### Finding the biaxial strain in the (100) plane at which GaIn2As2P (Imm2) reaches a target volume per atom

We look for the biaxial strain in the (100) plane at which GaIn2As2P (Imm2) has a volume per atom of 26.805 Å³. A difference of 0.020 Å³ is allowed. The runs use MACE-MPA-0 in MACE. The choice is limited to 0, +0.5, +1 and +1.5 %. A run at a setting in between is not possible.

We start at +1 %. The result is 26.966 Å³. So far the result is too high. Because stretching a crystal usually gives it more volume, the next setting is +0.5 %. It gives 26.798 Å³.

The result lies within the tolerance of the target value. We stop. To hit 26.805 Å³ exactly, the setting would be about +0.521 %, interpolated between the runs.